The question is at which share of Mg replaced by Zn the mean nearest-neighbour distance of Mg2GeO4 (spinel) reaches 1.8391 Å, within 0.0005 Å. We answer it with rigid-ion Morse calculations in LAMMPS. Only 0, 25, 50, 75 and 100 % are possible settings for a run here.

At 0 % the result is 1.8437 Å.

The first run used an end of the available range and gave a value above the target. Only settings on one side remain, so 25 % is run next. It gives 1.8401 Å.

We moved toward the target but not far enough. The next run, at 75 %, gives 1.8362 Å.

With the target between 25 % and 75 %, we pick 50 % in the middle range and get 1.8378 Å.

So the search ends without a match. 25 % and 50 % are adjacent settings that bracket 1.8391 Å, but neither is close enough. Of the two, 25 % is closer, giving 1.8401 Å. A linear estimate puts the crossing at about 36 %.

Laid out in one table, in the order they were done, the runs look like this:

| share replaced (%) | mean nearest-neighbour distance (Å) |
|---|---|
| 0 | 1.8437 |
| 25 | 1.8401 |
| 75 | 1.8362 |
| 50 | 1.8378 |